**Searching over pressure for a target volume per atom in Li3Ag2F5 (I4/mmm)**

I looked for the pressure at which Li3Ag2F5 (I4/mmm) has a volume per atom of 9.665 Å³, allowing 0.040 Å³ either way, and used PBEsol in VASP for every run. The available settings are 0, 1.5, 3, 4.5 and 6 GPa. No runs are possible between or beyond these values.

I started at 4.5 GPa, which gave 9.813 Å³. At this point the result was too high. It is known that pressure lowers the volume per atom, and that told me which side to search on. The next setting was 6 GPa, with a result of 9.660 Å³. Since this lies within the tolerance, no further runs were needed. The search took two runs in total.